**A target shear modulus among crystals of the Cu3Au type**

Which of 14 crystals of the Cu3Au type has a shear modulus of 165.1 GPa, within 6.0 GPa? To find out, we run PET-OMat-S calculations in UPET, one candidate per run. We can write down the volume per atom for each candidate, since earlier calculations already give it:

```
candidate  volume per atom (Å³)
Mg3Sc                    22.967
TaRu3                    14.790
NbRu3                    14.836
Co3Pt                    12.171
Ru3W                     14.364
FeAu3                    16.841
Mg3In                    22.574
NiMo3                    14.457
VRu3                     13.718
FeRu3                    13.056
CoIr3                    13.649
TaPt3                    15.939
MnPd3                    15.059
FeAg3                    16.726
```

Here is what guides the choice: among crystals of the Cu3Au type, a larger volume per atom mostly goes with a lower shear modulus, going by earlier results. First up is Mg3Sc, at 16.2 GPa. Below the target. Next is TaRu3, whose volume per atom is smaller at 14.790 Å³, giving 113.9 GPa. This undershoots. The search turns to FeRu3, whose volume per atom is smaller at 13.056 Å³. The result is 162.2 GPa. Here we have it: this crystal is the one we wanted.